### Finding the share of Ti replaced by Hf that sets the formation energy of TiSiO4 (P2)

Which share of Ti replaced by Hf brings the formation energy of TiSiO4 (P2) to -3.206 eV/atom? We accept results within 0.007 eV/atom. Each run is done with MACE at the MACE-MPA-0 level. Runs are only possible at 0, 33.3, 66.7 and 100 %.

Run 1 is at 66.7 % and gives -3.168 eV/atom. The value is above the target. To find the direction, a second run is made at 0 %. The result is -3.058 eV/atom.

A linear estimate from the last two points puts the target near 90 %. We run 100 %, the closest setting. It gives -3.205 eV/atom. This matches -3.206 eV/atom within the tolerance. No further runs are needed.